The aim was a lattice parameter c of 7.433 Å for LaYAl2O6 (P4/mmm), within 0.002 Å, by varying the pressure. Calculations used r2SCAN in VASP 6.6.1. Only 0, 1.5, 3 and 4.5 GPa are available as settings for the runs.

A first calculation at 0 GPa yields 7.466 Å. The current result is too high. Because pressure usually shortens the lattice parameters, the search moved to 1.5 GPa, which gave 7.449 Å. A straight line through the last two runs reaches the target at about 2.9 GPa. The nearest available setting is 3 GPa, which gives 7.433 Å. At 3 GPa, the value of 7.433 Å meets the target of 7.433 Å.

All runs described above are collected in the following table, in order.

```
pressure (GPa)  c (Å)
0               7.466
1.5             7.449
3               7.433
```